I searched 11 crystals of three elements for a band gap of 2.698 eV, with a tolerance of 0.200 eV, calculating one candidate at a time with LDA in GPAW 26.7.0. The structures were relaxed beforehand with PBEsol, not with the method used for these values.

Here are the candidates with their known mean atomic mass:

```
candidate  structure  mean atomic mass (u)
AlGa2N3       Cmc2_1                 34.74
Zn3HgS4         P3m1                 65.62
GaAlAs2         P3m1                 61.64
SrTiO3          Amm2                 36.70
CdTeO4        Pmn2_1                 50.67
MgZn5O6         P3m1                 37.27
Y2Hf2O7         C2/m                 58.80
Ga2FeCo       P4/mmm                 63.56
ZrHfO4          Pmma                 55.62
CaMn2Sb2       P-3m1                 78.69
BaGeO3          R-3m                 51.59
```

I chose the next candidate using a trend from earlier results: for crystals of three elements, a higher mean atomic mass mostly means a smaller band gap.

I began with Zn3HgS4. Its band gap comes out at 0.700 eV.

The value is too low, so CdTeO4 is tried next for its lower mean atomic mass of 50.67 u. It gives 1.050 eV.

That is too low. The next candidate has a lower mean atomic mass. It is AlGa2N3, at 34.74 u, and it gives 2.826 eV.

So this crystal is the answer, after three runs.